Matching a target shear modulus among crystals that contain tellurium

Question: which of 11 crystals that contain tellurium reaches a shear modulus of 21.81 GPa, within 0.60 GPa? Candidates are taken one by one and calculated with Stillinger-Weber in LAMMPS 22 Jul 2025.

Earlier calculations give the following values of mean nearest-neighbour distance for the candidates.

\begin{tabular}{lrr}
\hline
candidate & structure & mean nearest-neighbour distance (Å) \\
\hline
ZnCd6Te6S & Cm & 2.685 \\
Cd2TeS & P-4m2 & 2.620 \\
HgTe & P6\_422 & 2.865 \\
Zn4Te3S & Pmm2 & 2.504 \\
Zn5CdTeSe3S2 & Cm & 2.438 \\
ZnCd3HgTe5 & P1 & 2.740 \\
Cd3HgTe3Se & Cm & 2.717 \\
Zn5Te2SeS2 & C222 & 2.468 \\
Hg4Te3Se & P-4m2 & 2.742 \\
Zn3CdHg2Te3Se3 & P31m & 2.593 \\
Zn2Cd2TeSe3 & Fmm2 & 2.540 \\
\hline
\end{tabular}

The choice is guided by a trend seen earlier for crystals that contain tellurium. Those with a larger mean nearest-neighbour distance mostly show a lower shear modulus.

We start with Zn2Cd2TeSe3. Its shear modulus comes out as 30.00 GPa.

Too high, so a larger mean nearest-neighbour distance is wanted next. ZnCd6Te6S, with 2.685 Å, gives 21.84 GPa.

The result is within the tolerance. This is the crystal we were searching for.